### Crystals of three elements screened by Debye temperature

We seek, among 12 crystals of three elements, one whose Debye temperature is 346.92 K within 20.00 K, calculating the Debye temperature of one candidate at a time with PET-MAD-S 1.6 in UPET. Mean nearest-neighbour distance of the candidates, from earlier calculations:

\begin{tabular}{lr}
\hline
candidate & mean nearest-neighbour distance (Å) \\
\hline
ZrMoN2 (Pnnm) & 2.24 \\
Al2CuAg (Imm2) & 2.63 \\
SrHfO3 (cubic perovskite) & 2.23 \\
AlGa4N5 (I-4) & 1.92 \\
BaW2O6 (C2/m) & 1.99 \\
Ca2ZnBi2 (Ibam) & 2.93 \\
La2BiTe (I4\_1/amd) & 3.28 \\
AlGa3F12 (Im-3m) & 1.84 \\
NbMoN2 (P-31m) & 2.20 \\
WCS (C2/m) & 2.05 \\
Li4Br3Cl (Pm-3m) & 2.69 \\
MgZnSe2 (R-3m) & 2.69 \\
\hline
\end{tabular}

The choice is guided by earlier results for crystals of three elements, in which those with a larger mean nearest-neighbour distance mostly have a lower Debye temperature.

For MgZnSe2, the first candidate, the Debye temperature is 302.97 K.

Since the last result is too low, the next candidate has a smaller mean nearest-neighbour distance: Al2CuAg, at 2.63 Å, giving 346.86 K.

This crystal is the one sought, and the search ends.